Tuning the minimum direct gap of AlPO4 (P3_121) by biaxial strain in the (0001) plane

The question here is the biaxial strain in the (0001) plane at which the minimum direct gap of AlPO4 (P3_121) comes to 5.556 eV, within 0.007 eV. It is answered by calculations with PBE+D3(BJ) in VASP. Relaxation of the crystal structures had been done with PBE before the present calculations. Calculations can be done at -2, -1, 0, +1 and +2 % and at no other setting.

A first calculation at 0 % yields 5.592 eV. This is too high, and one run does not show which way to go, so a second run is made at -1 %. It gives 5.630 eV. A straight line through the last two runs reaches the target at about +0.9 %. The nearest setting available is +1 %, which gives 5.556 eV. This agrees with 5.556 eV to within the tolerance, and the search is complete.